This part of the data set asks at which share of O replaced by P the gap between filled and empty levels of TaInO4 (P2/c) reaches -0.14 eV, within 0.30 eV. The answer comes from calculations with HSE06 in VASP 6.6.1. The calculations use structures that had first been relaxed with r2SCAN. Within this data set, results can only be looked up at 0, 3.12, 6.25 and 12.5 %.

A first run is made at 3.12 %. It gives 2.09 eV.

Too high so far. A second point is needed to find the direction, and the run at 12.5 % gives 0.00 eV. This meets the target of -0.14 eV within the tolerance. The search took two runs in total.